# Finding the biaxial strain in the (0001) plane that gives AlB2PN2 (P3m1) a chosen volume per atom

At which biaxial strain in the (0001) plane does the volume per atom of AlB2PN2 (P3m1) reach 9.912 Å³, within 0.030 Å³? Calculations with PBE in SIESTA 5.4.2 answer this. Runs are possible at -1.5, -0.75, 0, +0.75 and +1.5 %, and not at any setting in between.

A first run is made at 0 %. It gives 9.770 Å³.

Here the value is too low, and stretching a crystal usually gives it more volume. This points to +0.75 % as the next setting, which yields 9.895 Å³. This is close enough to the target to fall within the tolerance, and the search finishes with two runs.